This search looks for the strain along [111] under uniaxial stress that brings the volume per atom of Ba2TaBiO6 (Fm-3m) to 15.821 Å³. A deviation of up to 0.008 Å³ is accepted. All runs use PBEsol in the unnamed code. Only the settings 0, +1, +2 and +3 % were available for the runs.

Run one is at +2 %, with a result of 15.800 Å³.

The value obtained so far is too low. Since stretching a crystal usually gives it more volume, the search moves to +3 %. This run gives 15.838 Å³. No setting meets the target of 15.821 Å³. The neighbouring settings +2 % and +3 % give results on either side of it, but neither lies within the tolerance. The closer of the two is +3 %, with 15.838 Å³. A straight line between the two results reaches the target at about +2.6 %.